I searched for the strain along [100] under uniaxial stress at which the volume per atom of ZnCdW2O8 (P2) is 11.850 Å³, give or take 0.006 Å³, using r2SCAN in VASP 6.6.1. Keep in mind that the calculations can only be done at -1.6, -0.8, 0, +0.8 and +1.6 %.

At 0 %, the first result was 11.879 Å³.

With the current value too high, and given that stretching a crystal usually gives it more volume, the sensible next step was -0.8 %. It produced 11.849 Å³. This lands close enough to the target of 11.850 Å³, and the search ended after two runs.